**Matching a required minimum direct gap within crystals that contain sulfur**

This section searches 11 crystals that contain sulfur for a minimum direct gap of 1.860 eV, with a tolerance of 0.080 eV. Each candidate is calculated in turn with PBE0@PBE using GPAW. Structural relaxation preceded these calculations and was performed with PBEsol.

For all candidates, the mean atomic mass is already available, as listed below.

| candidate | structure | mean atomic mass (u) |
|---|---|---|
| Pb5TeS4 | I4/m | 129 |
| ZnCd3S4 | Cm | 66 |
| Zn4SeS3 | Pm | 55 |
| Zn2SeS | P3m1 | 60 |
| Zn5CdS6 | P3m1 | 53 |
| Mg6TeSeS4 | P3 | 40 |
| CdS | NiAs type | 72 |
| BaSeS3 | P2_1/m | 62 |
| YNbSN2 | P-6m2 | 48 |
| CdHgS2 | P-4m2 | 94 |
| Mg2Cd4Te3S3 | P3m1 | 81 |

For crystals that contain sulfur, earlier results indicate that the mean atomic mass and the minimum direct gap mostly move in opposite directions: a higher mean atomic mass tends to accompany a smaller value of minimum direct gap. The choice of candidates follows this. For YNbSN2, the first candidate, the calculation gives 2.120 eV. Because the result is too high, Zn5CdS6 is calculated next. Its mean atomic mass of 53 u is higher, and it yields 3.488 eV. The result for Zn5CdS6 moved away from the target, against the rule of thumb, so the mean atomic mass does not account for everything. The search continues. Because the result is too high, CdHgS2 is calculated next. Its mean atomic mass of 94 u is higher, and it yields 1.870 eV. This crystal fulfils the condition, which concludes the search.